### Screening crystals of four elements by maximum zone-centre phonon frequency without LO shift

There are 11 crystals of four elements to choose from. We want one whose maximum zone-centre phonon frequency without LO shift is 214.72 cm⁻¹, within 30.00 cm⁻¹, and we calculate one candidate at a time with PBEsol in the unnamed plane-wave code.

Earlier calculations give the volume per atom of each candidate. The table below lists these values.

```
candidate          volume per atom (Å³)
YInPt2Bi (P4/nmm)                 22.88
Ba2YNbO6 (P4/mmm)                 15.00
Zn3Hg2SeS4 (R3m)                  22.18
LiGaMo2O8 (P-1)                   12.93
TaWMoP3 (P-6)                     14.61
LuYSc2O6 (Imm2)                   12.21
NbRuMoC (P-6m2)                   13.06
TaMoCN (Pmm2)                     10.42
LaZrNO2 (Pmma)                    14.16
InAgAuSn (P3m1)                   22.10
HfTiGe2O6 (I4mm)                  13.00
```

In earlier results for crystals of four elements, crystals with a larger volume per atom mostly show a lower maximum zone-centre phonon frequency without LO shift. The choice of candidate follows this trend.

The first candidate is LaZrNO2, which gives 883.20 cm⁻¹.

Too high. To bring the value down, we move to a larger volume per atom. The next candidate is YInPt2Bi with 22.88 Å³, and it gives 220.29 cm⁻¹.

This is within the tolerance of the target, so this crystal is the one we were looking for.